**Setting the volume per atom of TiPtSi (Pnma) by biaxial strain in the (100) plane**

This search finds the biaxial strain in the (100) plane that gives TiPtSi (Pnma) a volume per atom of 15.4 Å³, within 0.1 Å³. Each run is a PBE calculation in VASP. Calculations are available only at -2.4, -1.2, 0, +1.2 and +2.4 %.

Run one, at 0 %: 15.0 Å³. The current value is too low, and stretching a crystal usually gives it more volume. This points to +1.2 % as the next setting. It gives 15.2 Å³. A straight line through the two latest results meets the target near +2.4 %, so the next run uses +2.4 % and gives 15.4 Å³. This is within the tolerance, so the search ends.

Each run mentioned above appears in the table below, earliest first.

| strain (%) | volume per atom (Å³) |
|---|---|
| 0 | 15.0 |
| 1.2 | 15.2 |
| 2.4 | 15.4 |